The biaxial strain in the (001) plane at which the volume per atom of Cu (fcc) reaches 11.139 Å³, within 0.009 Å³, is sought. It is determined by calculations with PBEsol in Quantum ESPRESSO 7.5. Calculations are available only at the settings -2.25, -1.5, -0.75 and 0 %.

Starting at 0 %, the calculation yields 11.268 Å³.

So far the value is too high. It is known that stretching a crystal usually gives it more volume, and the search is therefore moved to -0.75 %, where 11.213 Å³ results.

A straight line through the last two runs reaches the target at about -1.76 %. The nearest available setting, -1.5 %, gives 11.141 Å³.

Agreement with the target within the tolerance is reached, and the search is closed, three runs having been made.

In the table below, each run is given in the order in which it was performed.

| strain (%) | volume per atom (Å³) |
|---|---|
| 0 | 11.268 |
| -0.75 | 11.213 |
| -1.5 | 11.141 |